### Crystals that contain selenium screened by band gap

Our candidates are 11 crystals that contain selenium. The goal is a band gap of 0.92 eV, within 0.10 eV. Each calculation uses M06-SX in VASP and covers one crystal. The geometry of each crystal was relaxed earlier, using r2SCAN.

For each candidate we already know the mean atomic mass. The table lists it.

```
candidate,structure,mean atomic mass (u)
Na2Al2SeS3,C2,34.4
In3AgSbAsSe2,Pm,100.9
GaSe,rock salt,74.3
GaSe,zinc blende,74.3
Al4SeC2S,I-4,30.4
Zn3HgTe2Se2,P3m1,101.2
In3AgP2Se2,P-4m2,84.0
GaCuHg2Se3S,Cc,100.4
Ga4SeC2S,I-4,51.7
Zn3CdTe2Se2,P3m1,90.2
In4SeC2S,I-4,74.3
```

Among crystals that contain selenium, a higher mean atomic mass mostly goes with a smaller band gap, according to earlier results. That helps us pick the next candidate.

The first candidate is Na2Al2SeS3. Its band gap comes out as 4.65 eV. This is too high, so we go to a crystal with a higher mean atomic mass. That is Zn3HgTe2Se2, with 101.2 u. Its result is 0.54 eV. A straight line through the last two results puts the target at a mean atomic mass of about 95.0 u. Of the crystals left, Zn3CdTe2Se2 comes nearest, at 90.2 u. It gives 0.93 eV. The search is over after three runs: this crystal is the one we were looking for.